We look among 11 crystals of space group R-3 for one with a minimum direct gap of 0.950 eV, within 0.200 eV. Each candidate is calculated separately with r2SCAN in GPAW. The crystal structures had been relaxed with PBEsol before these calculations. The mean atomic mass is already known for every candidate and is listed below.

```
candidate  mean atomic mass (u)
ScCu3S3                   47.40
LiTaF6                    37.73
ZnSnO3                    46.42
Na2MoSnO6                 35.66
Li8PbO6                   23.91
Sr2LaTaO6                 59.11
Sr2ScTaO6                 49.71
Li2TaSbO6                 41.26
Cu3BiS3                   70.83
CaMgC2O6                  18.44
TiRuBi2O6                 66.29
```

Among crystals of space group R-3, a higher mean atomic mass has so far mostly gone with a smaller minimum direct gap. This guides the choice of the next candidate.

We start with Li8PbO6 and obtain 3.219 eV.

That is too high, so the next candidate has a higher mean atomic mass: Li2TaSbO6, with 41.26 u. It gives 4.057 eV.

For Li2TaSbO6 the rule of thumb fails, since its result lies further from the target. Other factors besides the mean atomic mass matter, and the search continues. Since the result is above the target, I picked a crystal with a higher mean atomic mass: TiRuBi2O6, at 66.29 u. It gives 0.921 eV.

The calculation for TiRuBi2O6 gives 0.921 eV, which meets the target of 0.950 eV, after three runs.